**Finding the biaxial strain in the (0001) plane at which Ge7Sn (P3m1) has the wanted mean nearest-neighbour distance**

We want to find the biaxial strain in the (0001) plane at which the mean nearest-neighbour distance of Ge7Sn (P3m1) comes to 2.4854 Å, to within 0.0020 Å, using PBEsol calculations in SIESTA 5.4.2. The available settings are -1.5, 0, +1.5 and +3 %, and any answer must come from this list.

At 0 %, the starting point, the result is 2.4997 Å.
Our current value was too high. Physics helps here: stretching a crystal usually moves its atoms apart. That fixes the side of the next setting, -1.5 %, and the run there gave 2.4863 Å.
This result is inside the tolerance, so the search is complete.